At which biaxial strain in the (11-20) plane does Li2TaNbO6 (R3) have a minimum direct gap of 3.534 eV? A deviation of up to 0.009 eV is accepted. The search uses PBEsol calculations run in ABINIT. Runs are possible only at the following settings: 0, +0.75, +1.5 and +2.25 %.

The first run is made at +0.75 %. It gives 3.460 eV. The value is too low. A single run cannot show the direction. So a second run is made at +2.25 %, giving 3.349 eV. Drawing a straight line through the last two runs puts the target at about -0.25 %. The run is made at 0 %, as close as possible. It gives 3.529 eV. This matches the target of 3.534 eV closely enough. The search ends.